### Searching crystals of space group Cmcm for a chosen maximum zone-centre phonon frequency without LO shift

Here the question is which of 14 crystals of space group Cmcm reaches a maximum zone-centre phonon frequency without LO shift of 130 cm⁻¹, within 30 cm⁻¹. The candidates are calculated with PBEsol in VASP, one at a time.

Earlier calculations already give the volume per atom of each candidate, as listed in the table below.

| candidate | volume per atom (Å³) |
|---|---|
| NaTaO3 | 11.84 |
| CsLiO | 25.29 |
| Na2SeO4 | 13.99 |
| LaPt | 24.31 |
| RbAuSe | 31.98 |
| CsSn | 47.56 |
| YGa | 23.15 |
| HfAl | 18.49 |
| AlSb | 22.94 |
| KCuS2 | 28.62 |
| MgWO4 | 13.25 |
| MgGeO3 | 9.16 |
| YGe | 22.00 |
| BaBiIO2 | 24.79 |

For crystals of space group Cmcm, a larger volume per atom has mostly gone together with a lower maximum zone-centre phonon frequency without LO shift in earlier results. We use this to decide which candidate to try.

The search starts with MgWO4, which gives 975 cm⁻¹.

This is too high, so a crystal with a larger volume per atom comes next: RbAuSe, with 31.98 Å³. It gives 236 cm⁻¹.

Too high. CsSn, with a larger volume per atom of 47.56 Å³, comes next. It yields 145 cm⁻¹.

Since the result lies within the tolerance of the target, this is the crystal we were searching for.